**Lattice parameter b of Zn2SeS (R3m) as a function of share of Zn replaced by Cd**

For Zn2SeS (R3m), the lattice parameter b depends on the share of Zn replaced by Cd. This search finds the share of Zn replaced by Cd that gives a lattice parameter b of 3.9954 Å, within 0.0100 Å. The calculations are done with Stillinger-Weber in LAMMPS 22 Jul 2025. The available settings are limited to 0, 25, 50 and 75 %.

The starting setting is 75 %. The calculated value there is 4.1299 Å. The first run used the setting at one end of the range, and its value is too high. Only settings on one side of it remain. The next run uses 50 %. It gives 4.0707 Å. Fitting a straight line to the last two runs gives an estimate of 18 %. The run is made at 25 %, the nearest available setting. The result is 3.9888 Å. The result matches the target of 3.9954 Å within the tolerance. No further runs are needed.